We search 12 crystals of space group P-3m1 for a longitudinal speed of sound of 1.9 km/s, within 0.3 km/s. Each candidate is calculated in turn with PBE in VASP. The mean nearest-neighbour distance of each candidate is known from earlier calculations. The values are listed below.

| candidate | mean nearest-neighbour distance (Å) |
|---|---|
| YScAl2O6 | 1.9374 |
| Sr2CaO3 | 2.5285 |
| ScGaAu2O4 | 2.0726 |
| YAl2N3 | 2.1543 |
| CsNaI2 | 3.4857 |
| CsTlBr2 | 3.4913 |
| BaSr2TiSn2O9 | 2.1791 |
| YIn2N3 | 2.3862 |
| Mg3As2 | 2.6871 |
| MgSn2Se2S | 2.8599 |
| Cd3TeSe2 | 2.9070 |
| BaCd2Sb2 | 3.0563 |

In earlier results for crystals of space group P-3m1, the mean nearest-neighbour distance and the longitudinal speed of sound mostly move in opposite directions. A larger mean nearest-neighbour distance thus points to a lower longitudinal speed of sound. This guides the choice.

For ScGaAu2O4, the first candidate, the longitudinal speed of sound is 4.8 km/s.

This lies above the target. We therefore try MgSn2Se2S, whose mean nearest-neighbour distance is larger, at 2.8599 Å. Its result is 4.3 km/s.

Since the result is too high, CsNaI2 comes next. Its mean nearest-neighbour distance of 3.4857 Å is larger. The calculation gives 2.2 km/s.

This is the crystal that was looked for. The search took three runs.